Calculations with PET-OMat-S in UPET are run on one candidate at a time to find which of 10 crystals that contain carbon has an elastic constant C33 of 156.2 GPa, within 10.0 GPa. For each candidate, the formation energy from earlier calculations is as follows.

```
candidate	structure	formation energy (eV/atom)
Ti2MoCN2	P3m1	-1.08
ZrNb2CN2	I4/mmm	-1.00
SiC	P6_3mc	-0.26
VIn2CS	P-6m2	0.18
PrRh3C2	P6/mmm	-0.01
Zr2TaC	P6_3/mmc	-0.35
GeSn2C	P-4m2	0.60
Cr3Al4C6	R-3m	0.14
WMoC	R3m	-0.06
Mn6ZnAgC2	P4/mmm	-0.01
```

Earlier results for crystals that contain carbon show that those with a higher formation energy mostly have a lower elastic constant C33, which guides the choice. Starting with Cr3Al4C6, the calculated elastic constant C33 is 288.9 GPa. The last result is too high, so a crystal with a higher formation energy comes next: GeSn2C, at 0.60 eV/atom. It gives 91.5 GPa. The result falls short, so a lower formation energy is tried: VIn2CS, at 0.18 eV/atom, gives 156.3 GPa. The result for VIn2CS, 156.3 GPa, meets the target of 156.2 GPa.